The task for YMgAuPb (F-43m) is to find the biaxial strain in the (001) plane that brings its volume per atom to 24.09 Å³, within 0.03 Å³, using PBE calculations in VASP 6.6.1. Only -1, 0, +1 and +2 % are available as settings for the runs.

Starting point 0 % yields 23.68 Å³.

Because stretching a crystal usually gives it more volume, a value that is too low means stepping toward +1 %. Result: 23.81 Å³.

Still short of the target, though the direction was right. Next is +2 %, with 24.10 Å³.

That is within tolerance, so the search stops here.

For the record, interpolating between the runs puts exactly 24.09 Å³ near +1.97 %.